Finding the biaxial strain in the (001) plane that brings Sc3PbC (Pm-3m) to a chosen in-plane stress

We look for the biaxial strain in the (001) plane that brings the in-plane stress of Sc3PbC (Pm-3m) to -3.84 GPa, within 0.40 GPa, using PBE calculations in Quantum ESPRESSO 7.5. We can compute the crystal only at -1.5, -0.75, +0.75 and +1.5 %.

At +1.5 %, the calculation returns 3.23 GPa. The current value is too high. It is known that more stretching needs more tensile stress, so the search shifts to +0.75 % and finds 1.68 GPa. Drawing a straight line through the two latest points puts the target near -1.92 %. At -1.5 %, the nearest setting we can use, the value is -3.78 GPa. That meets the target of -3.84 GPa within the tolerance, so no further runs are needed.